At what pressure is the lattice parameter b of Ni3P2O8 (P2_1/c) equal to 4.6334 Å, within 0.0040 Å? We answer with PBEsol runs in VASP 6.6.1. Runs are possible only at 0, 3, 6 and 9 GPa.

At 9 GPa, the first run gives 4.5799 Å. With the value too low and given that pressure usually shortens the lattice parameters, the search moves to 3 GPa. Result: 4.6335 Å. This matches 4.6334 Å within the tolerance, which ends the search. By interpolating between runs, the value 4.6334 Å itself falls at about 3.01 GPa.